Calculations with GPAW 26.7.0, using PBE, are performed candidate by candidate in order to find which of 15 crystals of space group I4_1/amd has a mean nearest-neighbour distance of 3.074 Å, within 0.040 Å. The mean atomic mass is already known for every candidate and is listed in the following table.

```
candidate,mean atomic mass (u)
In,114.82
CaCu2O2,39.83
NbBO4,27.95
Si2Ge,42.93
LiSbSe2,71.66
ZnCdF4,42.30
Sn,118.71
SrCu2O2,49.34
TiO2,26.62
MnNiO2,36.41
BaSi2,64.50
MgO2,18.77
MnCoO2,36.47
LiBiO2,61.98
MnZnO2,38.08
```

In earlier results for crystals of space group I4_1/amd, the mean atomic masses and mean nearest-neighbour distances have mostly risen together, a higher mean atomic mass usually meaning a larger mean nearest-neighbour distance. The selection follows this pattern. Starting with ZnCdF4, one obtains a mean nearest-neighbour distance of 2.253 Å. The next candidate, In, has a higher mean atomic mass, namely 114.82 u, since the last result was too low. Its value is 3.099 Å. This is the crystal that was looked for, and no further candidates need be examined.